Calculations with PBEsol in SIESTA 5.4.2 are run on one candidate at a time to find which of 14 crystals of space group I-4 that contain selenium has a volume per atom of 26.8 Å³, within 0.3 Å³.

The following table lists the candidates together with their mean atomic masses, which were available beforehand.

```
candidate   mean atomic mass (u)
CdHg4Te4Se                 150.4
AlGaAg2Se4                  78.5
CaMgTe2Se8                  79.3
LiGaSiSe4                   60.1
Ga4SiGeSe2                  67.2
LiGa2AgSe4                  71.3
In2CdSe4                    94.0
Zn5Te4Se                    91.6
Al4SeC2S                    30.4
Ga4Si2SeS                   55.8
HgAl2Se4                    81.5
GaInCdSe4                   87.5
GaInAg2Se4                  89.5
In4SeC2S                    74.3
```

The choice of candidates followed a trend seen in earlier results for crystals of space group I-4 that contain selenium, where a higher mean atomic mass mostly comes with a larger volume per atom. For Ga4Si2SeS, the first crystal tried, the result is 22.6 Å³. Being below the target, this calls for a higher mean atomic mass. The next candidate is therefore GaInCdSe4, whose mean atomic mass of 87.5 u leads to 27.0 Å³. That result matches the target of 26.8 Å³, so this crystal is the one that was sought.